## Screening crystals of space group P-6 by density

Among 8 crystals of space group P-6, we look for one with a density of 9.4 g/cm³, to within 0.2 g/cm³. Candidates are calculated one after another with PBEsol in VASP 6.6.1.

For all candidates, the mean atomic mass is known in advance:

```
candidate  mean atomic mass (u)
ZrWN2                        76
VW2N3                        77
V3Ga3As8                     69
ZrMoN2                       54
LaYCl6                       55
HfMoN2                       76
TiMoN2                       43
TaNi6SiGe                    70
```

The choice of candidate rests on a trend from earlier results for crystals of space group P-6. Those with a higher mean atomic mass mostly show a higher density.

The calculation for V3Ga3As8, the first candidate, gives 4.9 g/cm³.

The result is too low. With a higher mean atomic mass of 77 u, VW2N3 is next and gives 12.5 g/cm³.

Above the target: the next choice is TaNi6SiGe, with a lower mean atomic mass of 70 u, giving 10.0 g/cm³.

The search ends without a match. From the results so far and the rule that guided the search, the wanted crystal should have a mean atomic mass between 69 u and 70 u. None of the untried candidates falls in that range. The closest result is that of TaNi6SiGe, with 10.0 g/cm³.